### Tuning the in-plane stress of Zn2CdO3 (Imm2) by biaxial strain in the (001) plane

The target is an in-plane stress of −1.06 GPa for Zn2CdO3 (Imm2), within 0.10 GPa. We calculate with PET-MAD-S 1.6 in UPET to locate the biaxial strain in the (001) plane that gives it. Runs are available at -1.5, -0.75, +0.75 and +1.5 % and at no other setting.

The search begins at +1.5 %, which gives 0.91 GPa. It is known that more stretching needs more tensile stress. As the present result is too high, the search continues with +0.75 % and finds 0.49 GPa. Drawing a straight line through the last two results places the target near −2.02 %. We take −1.5 %, the nearest setting we can use, and obtain −1.09 GPa. That meets the target of −1.06 GPa within the tolerance, and the search stops after three runs.